The aim was to find the biaxial strain in the (001) plane at which the mean nearest-neighbour distance of Co3Te4 (Fd-3m) reached 2.4920 Å, within 0.0009 Å. Calculations with SevenNet-l3i5 in SevenNet were used. Runs were possible only at 0, +1, +2 and +3 %.

At 0 %, the first run gave 2.4798 Å.

It is known that stretching a crystal usually moves its atoms apart. Because the current value was too low, +1 % was chosen next. It gave 2.4855 Å.

From a straight line through the last two points, the target lay at about +2.1 %. A run at the nearest available setting, +2 %, returned 2.4918 Å.

That met the target of 2.4920 Å within the tolerance, which closed the search.